Among 14 crystals that contain lead, a crystal is sought whose formation energy equals −0.4304 eV/atom, within 0.0700 eV/atom. Each candidate is calculated in turn with PBEsol in VASP. Listed below is the mean atomic mass of each candidate, known before the search.

```
candidate,mean atomic mass (u)
La2MgPb (P6_3/mmc),127.33
HfPbO3 (I4/m),86.74
CsPbCl3 (Pnma),89.29
CsAgPb2Br6 (P4/mmm),113.46
CoPb3S4 (Cmmm),101.10
Ti2SnPbSe6 (P4/mmm),89.55
BaSrPb6 (Fm-3m),183.52
CdPbTe2 (Cm),143.70
Mg4Pb4SeS7 (Cm),76.84
Zr3Hf2Pb (P-6m2),139.64
MnCo3Sn3Pb (R3),99.38
GeSnPb6C6 (R3m),107.61
Pb3SeS2 (P31m),127.45
Cu2SiPbO6 (R3),45.84
```

For crystals that contain lead, earlier results indicate that the formation energy is mostly higher where the mean atomic mass is higher. This trend guides the choice.

1. For the first candidate, Cu2SiPbO6, the formation energy comes out as −1.2039 eV/atom.
2. The value is below the target. Moving to a higher mean atomic mass, the search turns to Mg4Pb4SeS7 (76.84 u), which gives −0.8576 eV/atom.
3. A linear estimate puts the target at a mean atomic mass of about 115.08 u. Of the remaining crystals, CsAgPb2Br6 is nearest, at 113.46 u, and it yields −0.8470 eV/atom.
4. Too low a result leads to Pb3SeS2, a candidate with a higher mean atomic mass (127.45 u). The calculation gives −0.4181 eV/atom.

The result matches the target of −0.4304 eV/atom within the tolerance, so this is the crystal that was looked for.